**Finding a crystal with a wanted volume per atom among crystals that contain magnesium**

Which of 12 crystals that contain magnesium has a volume per atom of 12.60 Å³, within 0.70 Å³? We compute the volume per atom one candidate at a time with PBEsol in VASP 6.6.1. The mean atomic mass is already known for all candidates:

| candidate | structure | mean atomic mass (u) |
|---|---|---|
| MgZrTiO5 | Cmc2_1 | 30.42 |
| MgNiO2 | P-6m2 | 28.75 |
| Mg2GeO4 | spinel | 26.46 |
| MgHg3SeS3 | Pm | 100.15 |
| Mg2ScNbO6 | P4/mmm | 28.25 |
| MgPb2TeSe2 | Imm2 | 120.71 |
| Y2MgS4 | spinel | 47.19 |
| Mg3ZnSe2S2 | P4/mmm | 45.04 |
| MgIn4CuS8 | F-43m | 57.40 |
| LaMg2 | cubic Laves | 62.51 |
| Ca2Mg4Bi3Sb | P3m1 | 92.61 |
| MgCdSn2O6 | Pmn2_1 | 47.01 |

For crystals that contain magnesium, earlier results mostly pair a higher mean atomic mass with a larger volume per atom, and this guides the search.

Starting with MgPb2TeSe2, the volume per atom comes out as 27.71 Å³. Too high. Next is MgIn4CuS8, with the lower mean atomic mass of 57.40 u, giving 21.31 Å³. Above the target, hence Mg2GeO4 next, whose mean atomic mass of 26.46 u is lower. Result: 10.07 Å³. From a straight line through the last two points, the mean atomic mass should be near 33.42 u. We choose MgZrTiO5, with 30.42 u, and obtain 12.34 Å³. That is within tolerance. This crystal is the one looked for, and the search ends.